Setting the strain along [1-100] under uniaxial stress to obtain a target band gap for MoS2 (P6_3/mmc)

In this exercise we ask at which strain along [1-100] under uniaxial stress the band gap of MoS2 (P6_3/mmc) reaches 1.017 eV, within 0.008 eV. We answer the question with r2SCAN+D3(BJ)-ATM calculations in the unnamed code. For this task, the runs have been set up at 0, +0.75, +1.5 and +2.25 % and at no other settings.

At 0 %, where we start, the calculation gives 1.057 eV. Since the first run already sat at an end of the range and came out too high, the search can only move the other way. +1.5 % gives 0.960 eV. A straight line through the last two runs reaches the target at about +0.62 %. The nearest available setting is +0.75 %, and it gives 1.019 eV. The result is within the accepted tolerance, so we can stop.